For GaInSe2 (single layer), the question is at which share of Ga replaced by Al the formation energy reaches -0.5206 eV/atom, within 0.0030 eV/atom. Calculations with PBEsol in VASP 6.6.1 answer it one run at a time. The calculations can only be carried out at a fixed set of settings, namely 0, 33.3, 66.7 and 100 %.

A first calculation at 0 % yields -0.4953 eV/atom.

The first run already used a setting at one end of the available range, and its result came out too high. That leaves only settings on one side to try, so the next run uses 33.3 %. It gives -0.5207 eV/atom. This result is within the tolerance, which brings the search to an end.